## Tuning the mean nearest-neighbour distance of V3Co (Pm-3n) by biaxial strain in the (110) plane

This study addressed the biaxial strain in the (110) plane required for a mean nearest-neighbour distance of 2.357 Å in V3Co (Pm-3n), within 0.003 Å. The mean nearest-neighbour distance was calculated with PBEsol using the unnamed plane-wave code. Only the settings -2, -1, 0, +1 and +2 % were available for the calculations.

The search began at 0 %, which gave 2.363 Å.

The result was too high, so the next setting was taken on the side indicated by the relation that stretching a crystal usually moves its atoms apart. -1 % was then calculated, giving 2.350 Å.

Between -1 % and 0 %, two adjacent settings, the result crossed the target of 2.357 Å without either value falling within the tolerance. The nearest result, 2.363 Å, was obtained with 0 %. By linear interpolation, the target corresponded to about -0.5 %.